## Finding the right biaxial strain in the (001) plane for a chosen volume per atom in NbSF2 (P4/mmm)

The goal is a volume per atom of 18.41 Å³ for NbSF2 (P4/mmm), give or take 0.08 Å³. The question is what biaxial strain in the (001) plane gets there. We use revPBE calculations in SIESTA to find out. Runs were possible at a fixed set of settings only. These were -4.5, -3, -1.5 and 0 %.

We start at -1.5 %. The result is 19.54 Å³. The current value is too high. Here the physics helps, since stretching a crystal usually gives it more volume. The next setting is therefore -3 %. It gives 18.98 Å³.

Fitting a straight line to the last two runs gives about -4.5 %. So the next run is at -4.5 %. It gives 18.44 Å³. That meets the target of 18.41 Å³, so the search is over.